Calculations with PET-OMAD-S+D3(BJ) in UPET serve to find the pressure that brings the lattice parameter c of ZnSiN2 (R3m) to 15.3864 Å, to within 0.0100 Å. Calculations are available only at 0, 3, 6 and 9 GPa, so the answer must be chosen from these settings.

The first run, at 0 GPa, gives 15.4560 Å. Because pressure usually shortens the lattice parameters, a value that is too high calls for a move to 3 GPa. That setting gives 15.3827 Å. The result is within the tolerance, which ends the search after two runs.